The aim is to find, among 9 point defects in crystals that contain tellurium, a crystal whose change in volume per atom comes to 2.649 % within 0.080 %. The change in volume per atom of one candidate at a time is calculated with PBE in VASP 6.6.1.

Earlier calculations supply the distance to the site's neighbours of the candidates, and the table below gathers these values.

```
candidate   crystal structure                      defect  mean distance to neighbours (Å)
In2PTe                   R-3m  Cl-doped, cell of 28 atoms                             3.09
MgCd2Te3                 P3m1  Sb-doped, cell of 24 atoms                             2.82
CsCaYTe3                 Cmcm  Bi-doped, cell of 36 atoms                             3.24
Cd4Te3Se                P-43m  Sb-doped, cell of 32 atoms                             2.79
Zn5Cd2Te6S                R3m                    6.67% Ga                             2.79
Mg3ZnTe4                P-43m  Al-doped, cell of 32 atoms                             2.73
Li2GaPTe               P4/mmm                      25% Si                             2.41
Ni5Te8                  P-3m1  Zn-doped, cell of 26 atoms                             2.75
ZnCd2Te3                 P3m1  Ga-doped, cell of 24 atoms                             2.85
```

For point defects in crystals that contain tellurium, earlier results show that the distance to the site's neighbours and the change in volume per atom mostly rise together, with a larger distance to the site's neighbours usually meaning a larger change in volume per atom. This pattern guided which candidates were tried. The search starts with Zn-doped Ni5Te8, whose change in volume per atom comes out at 0.857 %. Being below the target, this calls for a larger distance to the site's neighbours. The next candidate is therefore Cl-doped In2PTe, whose distance to the site's neighbours of 3.09 Å leads to 2.642 %. This crystal is therefore the one the search was looking for, found after two runs.